Finding the pressure that gives LuF3 (P-3m1) a chosen band gap

Using PBE+D3 in Quantum ESPRESSO, I searched for the pressure at which LuF3 (P-3m1) has a band gap of 7.93 eV, with a tolerance of 0.02 eV. Prior to the calculations reported here, each structure was relaxed with PBEsol. The calculations were limited to the settings 0, 4, 8 and 12 GPa. Any answer therefore refers to one of these values rather than to a point in between.

The first run, at 12 GPa, gives 8.18 eV.

The first run used the setting at one end of the available range, and the value it gave was too high. This meant that only the settings on one side of it were left to try, so the next run used 4 GPa, which gave 7.93 eV.

Since this is within the tolerance, the search stopped at this point, having taken two runs.